### Dependence of the volume per atom of Co3PdSi4 (R3) on pressure

The aim is to find the pressure for which Co3PdSi4 (R3) has a volume per atom of 11.19 Å³, to within 0.03 Å³. Calculations with PBEsol, carried out in VASP, serve this purpose. Only the settings 0, 4, 8, 12 and 16 GPa are accessible to calculation.

The first run, at 8 GPa, gives 10.99 Å³.

It is known that pressure lowers the volume per atom. As the value at this stage is too low, the search proceeds to 4 GPa, which gives 11.17 Å³. This agrees with the target within the tolerance, so no further calculation is required.